We ask at which biaxial strain in the (001) plane the volume per atom of AlGa5P6 (Pm) reaches 21.836 Å³ within 0.100 Å³, and answer this with PET-OMat-S calculations in UPET. We compute this quantity only at -3, -1.5, 0, +1.5 and +3 %.

Starting at 0 %, we obtain a value of 20.868 Å³. Because stretching a crystal usually gives it more volume and the present value is too low, we choose +3 % as the next setting. It gives 21.868 Å³. This result lies within the tolerance, and the search ends.